## Biaxial strain in the (0001) plane needed for a given band gap in MgFe4NiO8 (R3m)

Target: a band gap of 0.804 eV ± 0.005 eV for MgFe4NiO8 (R3m). Setting varied: biaxial strain in the (0001) plane. Method: LAK, run in VASP. All calculations use structures relaxed earlier with r2SCAN. The accessible settings are limited to -2.4, -1.6, -0.8 and 0 %.

A first run at 0 % yields 0.897 eV. With the first run at the edge of the range already too high, the remaining candidates all lie on one side. The next is −1.6 %, with 0.836 eV. Drawing a straight line through the last two results puts the target near −2.44 %. The run at −2.4 %, the nearest setting, gives 0.803 eV. This matches the target of 0.804 eV within the tolerance, so the search ends after three runs.